### Which of the crystals that contain tellurium has the wanted volume per atom

The task is to find, among 13 crystals that contain tellurium, a crystal with a volume per atom of 27.134 Å³, to within 0.700 Å³. Each candidate is calculated separately with SevenNet-0 in SevenNet 0.13.0. The mean atomic mass of every candidate is known beforehand and is shown below.

| candidate | mean atomic mass (u) |
|---|---|
| Cd3Te2Se (Imm2) | 112 |
| MgTe (rock salt) | 76 |
| InGe2SbTe5 (Cm) | 113 |
| Hg6TeSe5 (P3m1) | 144 |
| HgPb3Te4 (R3m) | 167 |
| Cd3Pb3Te3Se2S (Cm) | 128 |
| Zn5HgTe6 (Cm) | 108 |
| HgPb2Te2Se (P3m1) | 158 |
| Be7HgTe8 (Pm) | 80 |
| Li2SnTe3 (Cm) | 86 |
| Zn3Te2Se (P3m1) | 88 |
| GeSn4Te4S (R3m) | 109 |
| LaYTe2O2 (Aea2) | 86 |

A trend from earlier results guides the choice. Among crystals that contain tellurium, those whose mean atomic mass is higher mostly have a volume per atom that is larger. The search opens with Be7HgTe8, whose volume per atom turns out to be 24.157 Å³. That is too low, so next we pick a crystal with a higher mean atomic mass: Zn3Te2Se, at 88 u. It gives 27.567 Å³. That value is near enough to the target, and we stop here with this crystal.